Finding the biaxial strain in the (0001) plane at which MgFe4NiO8 (R3m) has the mean nearest-neighbour distance we want

Here is the question. At which biaxial strain in the (0001) plane does the mean nearest-neighbour distance of MgFe4NiO8 (R3m) reach 1.9491 Å, within 0.0008 Å? We answer it with r2SCAN calculations in VASP 6.6.1. There are runs at -2.4, -1.6, -0.8 and 0 %. Those are the only settings we can use.

Start with 0 %. The value comes out at 1.9544 Å. Right now we are too high. From physics, stretching a crystal usually moves its atoms apart. So the next run should use -0.8 %. That run gives 1.9486 Å. That is close enough to the target. The search took two runs.